The task: find, among 8 crystals of space group C2/m, a crystal whose mean nearest-neighbour distance comes within 0.03 Å of 2.42 Å. The unnamed code computes one candidate after the other with PBE. The search can draw on the mean atomic mass, known for all candidates and listed below.

```
candidate     mean atomic mass (u)
Fe2Ni2Mo                        65
GeO2                            35
LaFe2Ir2As12                    90
Na2LiBi3S6                      73
NaNiO2                          28
Ni3Sn2Sb2                       94
ZnWO3                           59
HfNbN2                          75
```

In earlier results for crystals of space group C2/m, candidates whose mean atomic mass is higher mostly have a mean nearest-neighbour distance that is larger. This guides which one the search tries.

The first candidate is GeO2, and its mean nearest-neighbour distance comes out at 1.82 Å.

Since the value lies below the target, we choose HfNbN2 for its higher mean atomic mass, 75 u. Its result is 2.23 Å.

Drawing a straight line through the latest two points, we expect the target at a mean atomic mass of about 94 u. Ni3Sn2Sb2, with 94 u, is the nearest choice and returns 2.60 Å.

The last two results, joined by a straight line, suggest a mean atomic mass of about 85 u. Among those left, LaFe2Ir2As12 (90 u) fits best. Its result is 2.44 Å.

That matches the target of 2.42 Å, and the search ends after four runs.